# Finding the biaxial strain in the (0001) plane at which C (R-3m) reaches a chosen mean nearest-neighbour distance

For C (R-3m), the question is what biaxial strain in the (0001) plane gives a mean nearest-neighbour distance of 1.407 Å, within 0.003 Å. Runs at different settings were calculated in VASP 6.6.1 with LDA. It should be kept in mind that runs are possible only at -2.4, -1.2, 0, +1.2 and +2.4 %.

The value at 0 %, the first setting tried, is 1.414 Å. Because stretching a crystal usually moves its atoms apart, and the value at this point is too high, it makes sense to move to -2.4 %. This run gave 1.380 Å. The target lies between the results at -2.4 % and 0 %, so the next run is at -1.2 %, between the two. It gives 1.397 Å. In the end, no setting meets the tolerance. The target of 1.407 Å is bracketed by the neighbouring settings -1.2 % and 0 %, of which 0 % is closer, giving 1.414 Å. If the result changes linearly between them, the target would be reached at about -0.5 %.

The table below lists all the runs described above, in the order in which they were made.

\begin{tabular}{lr}
\hline
strain (\%) & mean nearest-neighbour distance (Å) \\
\hline
0 & 1.414 \\
-2.4 & 1.380 \\
-1.2 & 1.397 \\
\hline
\end{tabular}